Selecting from sheets that contain sulfur by their electron affinity

We look for an electron affinity of 5.25 eV, to within 0.06 eV, among 11 sheets that contain sulfur, calculating the candidates one by one with r2SCAN+D3(BJ) in GPAW. Earlier calculations provide the mean nearest-neighbour distance of every candidate. We collect them in the following table.

\begin{tabular}{lrr}
\hline
candidate & form & mean nearest-neighbour distance (Å) \\
\hline
Sn2SeS3 & 2 layers & 2.582 \\
SnS2 & single layer & 2.568 \\
GeSnSe2S2 & single layer & 2.511 \\
InS & 2 layers & 2.519 \\
Bi2S3 & parallel, S over Bi & 2.773 \\
GaInSeS & 2 layers & 2.491 \\
GaInS2 & 2 layers & 2.432 \\
As2S3 & single layer & 2.267 \\
GaS & parallel, S over S & 2.336 \\
ZrS2 & 4 layers & 2.562 \\
ZrSeS & single layer & 2.596 \\
\hline
\end{tabular}

To choose the next candidate, we rely on a trend seen in earlier results for sheets that contain sulfur: a larger mean nearest-neighbour distance mostly comes with a larger electron affinity.

We start with As2S3, which gives 3.59 eV.

To bring the result up, we choose ZrSeS, whose mean nearest-neighbour distance is larger at 2.596 Å. The calculation gives 5.17 eV.

The value is too low. Bi2S3 has a larger mean nearest-neighbour distance, namely 2.773 Å, so it comes next, giving 5.22 eV.

Its value matches the target of 5.25 eV within the tolerance, so this is the crystal the search was meant to find.